Task: find the strain along [0001] under uniaxial stress at which the mean nearest-neighbour distance of Al2In4Sb3P3 (P3m1) reaches 2.5737 Å, within 0.0008 Å. Each trial is an r2SCAN calculation in VASP. Runs can only be set up at the following settings: 0, +0.75, +1.5 and +2.25 %.

At +2.25 %, the first run gives 2.5896 Å. So far the result is too high, and it is known that stretching a crystal usually moves its atoms apart. The search therefore continues with +0.75 % and obtains 2.5787 Å. Drawing a straight line through the last two results gives an estimate of about +0.06 %. We run at 0 %, the nearest available setting, and get 2.5734 Å. With this, the result is within the tolerance and we stop after three runs.